Calculations with r2SCAN, done in the unnamed code, are used to find the biaxial strain in the (0001) plane at which the minimum optical phonon frequency of LiScS2 (R-3m) comes to 184 cm⁻¹, within a tolerance of 1 cm⁻¹. For reference, the available settings are -3, -2, -1 and 0 %, and no others.

We begin at -2 %, which gives 193 cm⁻¹. The value is above the target, and a single run cannot tell the direction, so we try 0 % next. The result is 180 cm⁻¹. The last two points define a straight line that meets the target at about -0.6 %. At -1 %, the closest available setting, the value is 187 cm⁻¹. Neither -1 % nor 0 % gives a result within the tolerance, although the target of 184 cm⁻¹ lies between them and they are neighbours. The closer of the two is -1 %, at 187 cm⁻¹. Linear interpolation puts the target at about -0.6 %.